## Searching crystals of space group P4/mmm for a set bulk modulus

We searched 12 crystals of space group P4/mmm for a bulk modulus of 56 GPa within 10 GPa, running r2SCAN in VASP 6.6.1 on one candidate at a time.

Each candidate's mean nearest-neighbour distance, taken from earlier calculations, is given in the table.

| candidate | mean nearest-neighbour distance (Å) |
|---|---|
| MoSiN2 | 2.1357 |
| CaSnSe2 | 2.9921 |
| Ba6SiGeO2 | 2.9050 |
| ZrMoN2 | 2.2266 |
| Al4GaCo5 | 2.4461 |
| SrCa2AsBr3 | 3.0080 |
| ScAlN2 | 2.1562 |
| HfMoN2 | 2.2054 |
| MnIn2 | 2.8165 |
| Sc5InN6 | 2.2437 |
| TiMoN2 | 2.1370 |
| MnPt | 2.7074 |

Among crystals of space group P4/mmm, earlier results had shown that the bulk modulus was mostly lower where the mean nearest-neighbour distance was larger. We used this to pick candidates. First, SrCa2AsBr3 was calculated and gave 36 GPa. This was too low, so the next candidate had a smaller mean nearest-neighbour distance: Ba6SiGeO2, at 2.9050 Å. It gave 43 GPa. The linear estimate pointed to a mean nearest-neighbour distance of about 2.7137 Å. Among the remaining candidates, MnPt was nearest with 2.7074 Å, and it gave 184 GPa. A straight line through the last two results put the target at a mean nearest-neighbour distance of about 2.8868 Å. Of those left, MnIn2 came nearest, at 2.8165 Å, and gave 49 GPa. With this result the crystal was identified, and the search was complete.